For Ti2Ta2NbCo5 (P4/mmm), the density of states near the Fermi level is to be brought to 1.252 states/eV per atom, within 0.004 states/eV per atom, by choosing the biaxial strain in the (110) plane. Calculations with PBE in VASP 6.6.1 at different settings settle the question. Calculations are available only at -3, -1.5, 0, +1.5 and +3 %, so the answer has to be chosen from among these settings.

We begin at 0 % and obtain 1.226 states/eV per atom. Since the result is too low and a single point gives no direction, a second run at −3 % is needed. It yields 1.250 states/eV per atom. Since this lies within the tolerance of the target value, we stop here, having made two runs in total.